The question addressed here is which share of Rh replaced by Fe gives Rh (fcc) a lattice parameter a of 3.7770 Å, to within 0.0007 Å. Runs are carried out with PBEsol in Quantum ESPRESSO. Only the settings 0, 3.7, 6.25 and 12.5 % are available for these runs.

The search begins at 0 %, where the value is 3.7828 Å. The first run was made at one end of the range of settings, and its value came out too high. Only settings on one side of it therefore remain, so 3.7 % was run next, giving 3.7768 Å. With this the target of 3.7770 Å is met to within tolerance, and no further runs are needed.